This section seeks the biaxial strain in the (111) plane for which ScSe (rock salt) attains a volume per atom of 19.856 Å³, allowing a deviation of 0.030 Å³. The volume per atom is calculated with HSE06 using VASP 6.6.1. Runs were possible at -4.5, -3, -1.5 and 0 % only, and the discussion below is confined to these settings.

The first calculation, at 0 %, gives 20.103 Å³. At -3 %, the calculation gives 19.694 Å³. This setting was selected because the preceding value was too high and because stretching a crystal usually gives it more volume.

The straight line defined by the last two results crosses the target at roughly -1.8 %. The run at -1.5 %, the nearest setting, gives 19.849 Å³. With this result, the target of 19.856 Å³ is met within the tolerance, and the search concludes after three runs.